Task: among 14 crystals that contain silicon, find one with a minimum direct gap of 4.831 eV, within 0.200 eV. The minimum direct gap is calculated one candidate at a time with r2SCAN+rVV10 in VASP 6.6.1.

For each candidate, earlier calculations have already given the mean nearest-neighbour distance:

```
candidate     structure  mean nearest-neighbour distance (Å)
SiSn        zinc blende                                2.602
Si3Ge4Sn            R3m                                2.421
Mg2SiSnO6            R3                                1.874
Si3N4             I-43d                                1.742
SiSe2              Ibam                                2.284
NbCoSi     half-Heusler                                2.419
SiC                Imm2                                1.750
TiSiO4            F-43m                                1.648
HfSiO4            P-6m2                                1.691
TiSiC2            P-4m2                                1.939
SiSnC2            P-6m2                                1.945
CrSi2            P6_422                                2.450
Si3Sn             P-4m2                                2.435
SiGe2SnO8          Immm                                1.845
```

For crystals that contain silicon, a larger mean nearest-neighbour distance has mostly come with a smaller minimum direct gap in earlier results, and the choice uses this. To begin, HfSiO4 was calculated. It gives 5.169 eV. The last result is above the target, so the search moves to a larger mean nearest-neighbour distance. SiC, with 1.750 Å, gives 1.894 eV. The last two points suggest, on a straight line, a mean nearest-neighbour distance of about 1.697 Å. With 1.742 Å, Si3N4 is the closest remaining choice, giving 4.885 eV. The search ends here, after three runs. This crystal is the one sought.